Calculations with PBE in VASP were used to find at which biaxial strain in the (001) plane the maximum zone-centre phonon frequency without LO shift of AlIn2Sb2As (Imm2) came to 319.70 cm⁻¹, within 1.00 cm⁻¹. The runs were restricted to the following settings: -4.5, -3, -1.5 and 0 %.

The run at 0 % came first and gave 303.19 cm⁻¹. At the outermost setting, the first run had returned a value below the target. The search continued on the one remaining side with -3 %, which gave 319.88 cm⁻¹. The target of 319.70 cm⁻¹ was thereby met within the tolerance, and the search ended after two runs.